Take 15 crystals that contain molybdenum. We look for a longitudinal speed of sound of 9.0 km/s, with a tolerance of 0.1 km/s. We calculate one crystal after another with r2SCAN in the unnamed code.

First, the known values. Earlier calculations give each candidate's volume per atom, as listed here.

```
candidate   structure  volume per atom (Å³)
Mo2N            P-31m                12.189
CrMoCN          P-6m2                 9.138
WMoSi2Ge2        P4mm                14.205
TaMoN2           Pmm2                10.434
MoB          I4_1/amd                10.291
Mo2AsP          P-6m2                15.246
Nb5WMo4        P4/mmm                16.708
Al2RhMo        P4/mmm                14.154
Al5AgWMo       P4/mmm                15.274
TiMoSi2Ge2       F222                14.582
WMoSiGe3           Cm                14.631
NbMoN2           Imm2                10.453
VMoC             P3m1                11.615
Mo2SiGe3         Amm2                14.616
AgPtW3Mo3        Pmmm                15.630
```

Earlier results for crystals that contain molybdenum show a trend. Those with a larger volume per atom mostly have a lower longitudinal speed of sound. We use this to guide the choice.

The search begins with TaMoN2. Its longitudinal speed of sound is 7.2 km/s. We fell short. So we pick CrMoCN, which has a smaller volume per atom of 9.138 Å³. The result is 9.4 km/s. The value is above the target. Next comes a crystal with a larger volume per atom: MoB, at 10.291 Å³. Its result is 8.5 km/s. Let me write down the range: 9.138 Å³ to 10.291 Å³. That is where the volume per atom of the crystal we want should fall, given the rule and the results so far. Next to it go the untried candidates. None of them fits inside the range. The search closes after three runs, with CrMoCN nearest at 9.4 km/s.